My aim was to find the pressure for which the lattice parameter c of Nb2C (CdI2 type) comes to 4.993 Å with an accuracy of 0.004 Å. I did this with LAK in VASP 6.6.1. My calculations are limited to the settings 0, 3, 6 and 12 GPa.

At 0 GPa, where I began, the value came out as 5.036 Å. The value so far was too high. Since pressure usually shortens the lattice parameters, I moved to 3 GPa, which gave 5.013 Å. Using the last two runs for a linear estimate, I expected the target at roughly 5.6 GPa. At 6 GPa, the closest setting I had, the result was 4.992 Å. Because this result is within the tolerance of the target, I did not need any further runs.